### Band gap of crystals that contain silicon and selection of a candidate

A crystal with a band gap of 2.4 eV, within a tolerance of 0.2 eV, is sought among 10 crystals that contain silicon. Calculations are performed one crystal at a time, with TASK in GPAW 26.7.0. The crystal structures used here had previously been relaxed with HSE06. For guidance, the mean atomic mass of every candidate, known in advance, is tabulated below.

| candidate | structure | mean atomic mass (u) |
|---|---|---|
| SrSiO3 | cubic perovskite | 32.74 |
| Si3Ge3N8 | R3 | 29.59 |
| Cu2SiS3 | Cmc2_1 | 41.89 |
| MgGa2SiAs4 | I-4 | 61.44 |
| SiGe | P-6m2 | 50.36 |
| MgGa2SiAs4 | I-42m | 61.44 |
| MgGa2SiAs4 | Ama2 | 61.44 |
| ZrSiO4 | I4_1/amd | 30.55 |
| ZnCuAgSiS4 | I-4 | 49.14 |
| GeSiC2 | P3m1 | 31.18 |

In earlier results for crystals that contain silicon, the mean atomic mass and the band gap mostly move in opposite directions: a higher mean atomic mass goes with a smaller band gap. This trend is used in selecting the next candidate.

A first calculation for SiGe gave a band gap of 1.0 eV. To bring the value up, the next pick had a lower mean atomic mass. It was Cu2SiS3, whose mean atomic mass was 41.89 u, and the result was 2.0 eV. Being below the target, the result points to a lower mean atomic mass. For GeSiC2 (mean atomic mass 31.18 u), the calculation gave 2.4 eV. The result lies within the tolerance, and the crystal is taken as the one that was looked for.